I now ask what strain along [010] under uniaxial stress brings the minimum direct gap of FePI (Pmn2_1) to 0.66 eV, allowing a tolerance of 0.01 eV. To find out, I carried out a series of PBE calculations in FLEUR MaX-R8.1. I did not relax the structures with the method used for the properties but beforehand, with PBEsol. The available data are limited to the settings -2, -1, 0, +1 and +2 %.

I started the search at 0 %, where the value comes out as 0.73 eV. That is too high, but from one point alone I cannot tell which direction lowers it. I therefore tried -2 % and obtained 0.80 eV. The straight line through the previous two results meets the target near +2.0 %. I chose +2 % as the closest setting and obtained 0.61 eV. A straight line through the last two runs reaches the target at about +0.9 %. The nearest available setting is +1 %, and there I obtain 0.67 eV. The result falls within the tolerance, and four runs were enough to reach it.

Every run mentioned above is listed in the next table, in the sequence in which I carried them out.

<table>
<tr><th>strain (%)</th><th>minimum direct gap (eV)</th></tr>
<tr><td>0</td><td>0.73</td></tr>
<tr><td>-2</td><td>0.80</td></tr>
<tr><td>2</td><td>0.61</td></tr>
<tr><td>1</td><td>0.67</td></tr>
</table>